At which biaxial strain in the (110) plane does the density of SnSe (rock salt) come to 6.041 g/cm³, within 0.020 g/cm³? I tried to answer this with PBE calculations in GPAW 26.7.0. Only the following settings could be computed: -2.4, -1.2, 0, +1.2 and +2.4 %.

I started at 0 % and got 5.938 g/cm³. So far the value was too low. It is well established that stretching a crystal usually lowers its density, so the next setting to try was -2.4 %, and it gave 6.126 g/cm³.

The linear estimate from the last two runs is about -1.3 %. The nearest setting I can use is -1.2 %, which gives 6.031 g/cm³. This is within the tolerance, so the search is over.